Task: find the thickness of a film with (110) faces that brings the ionisation energy of TlBr (rock salt) to 5.234 eV. The result may deviate by 0.020 eV. We compute with PW91 in Quantum ESPRESSO 7.5. A separate relaxation with PBEsol gave the crystal structures. Only the following settings can be computed: 4.6, 9.3, 13.9 and 18.6 Å.

At 4.6 Å, the first run yields 5.731 eV.

An extreme setting was tried first. The value there is too high. Only one direction is left open. Setting 9.3 Å is run next. It yields 5.438 eV.

The value moved toward the target but fell short of it. We go further, to 13.9 Å. The result is 5.301 eV.

The last step went the right way but not far enough. So the next run is at 18.6 Å, further on. It gives 5.237 eV.

This is within the tolerance. The search ends.